### The pressure required for a chosen lattice parameter c in ZnSnO2 (P4mm)

The problem is to find the pressure at which the lattice parameter c of ZnSnO2 (P4mm) reaches 4.217 Å, within 0.020 Å. Calculations with PET-OMat-S+D3(BJ) in UPET are used to answer it. The search is restricted to the settings at which runs can be performed, namely 0, 1, 2 and 4 GPa.

The calculation at 0 GPa, our starting point, gives 4.422 Å. We know from physics that pressure usually shortens the lattice parameters. With the present value too high, the appropriate next setting is 1 GPa, and the calculation there gives 4.215 Å. The result is within the tolerance, so the target of 4.217 Å is met and no further runs are needed.